**Screening crystals of space group R3 for a chosen value of the minimum optical phonon frequency**

The question here is which of 13 crystals of space group R3 has a minimum optical phonon frequency of 152.52 cm⁻¹, within 4.00 cm⁻¹. The minimum optical phonon frequency is calculated for one candidate at a time with PET-OMat-S in UPET.

Earlier calculations give the bulk modulus of each candidate, as listed below.

| candidate | bulk modulus (GPa) |
|---|---|
| Ru4Si3Ge | 187 |
| Hf3Si3N8 | 160 |
| Al3GaS6 | 92 |
| Fe4Si3Pb | 129 |
| ScNi2RuO6 | 171 |
| Co3IrSi4 | 220 |
| CrCo3Si4 | 192 |
| ScTi2BiO6 | 151 |
| Pd4Se3S5 | 86 |
| Hf2FeAgO6 | 157 |
| CrFe3O6 | 190 |
| Si6Ge7Sn | 67 |
| AlFe2BiO6 | 154 |

For crystals of space group R3, earlier results indicate that a higher bulk modulus usually comes with a higher minimum optical phonon frequency. The search uses this as a guide.

With CrFe3O6 as the first candidate, the result is 177.07 cm⁻¹. To bring the value down, the next candidate is Hf3Si3N8, whose bulk modulus is lower at 160 GPa. The result is 86.42 cm⁻¹. From a straight line through the last two points, a bulk modulus of about 182 GPa should meet the target. The nearest candidate left is Ru4Si3Ge, at 187 GPa, giving 135.88 cm⁻¹. After three runs, the search ends without a match. Going by the results so far and the rule that guided the search, the wanted crystal should have a bulk modulus between 187 GPa and 190 GPa, yet none of the untried candidates falls in that range. The closest result was that of Ru4Si3Ge, with 135.88 cm⁻¹.